Which thickness of a hydrogen-capped film with (110) faces gives Si (diamond) a minimum direct gap of 2.36 eV within 0.06 eV? Calculations with rSCAN in GPAW answer this. Calculations are available only at 3.8, 5.8, 7.7 and 9.6 Å.

The search begins at 5.8 Å, with a result of 1.72 eV.

With the value too low and only one point so far, the next calculation is placed at 7.7 Å, which yields 1.43 eV.

The step went the wrong way, so we try the other side, at 3.8 Å, and obtain 2.38 eV.

This meets the target within the tolerance, which ends the search.